The question addressed here is what biaxial strain in the (001) plane gives Sr4P2O (I4/mmm) a band gap of 2.024 eV, allowing a deviation of 0.020 eV. It is answered by calculations with HSE06@PBE in GPAW. Before these calculations, all structures were relaxed with PBE. Runs can be carried out at 0, +1.5, +3 and +4.5 % and at no other settings.

The value obtained at +1.5 %, the starting point, is 1.985 eV.

Being below the target, the first value does not by itself indicate how to proceed, so +3 % is tried next and gives 1.908 eV.

As the previous step moved away from the target, the search turns to 0 %, on the opposite side. The result is 2.062 eV.

Neither 0 % nor +1.5 %, the two neighbouring settings whose results enclose 2.024 eV, comes within the tolerance. The nearer result belongs to 0 % and amounts to 2.062 eV. A linear estimate between the two points gives about +0.7 % for the target.

The complete set of runs, in the order in which they were made, is given in the following table.

| strain (%) | band gap (eV) |
|---|---|
| 1.5 | 1.985 |
| 3 | 1.908 |
| 0 | 2.062 |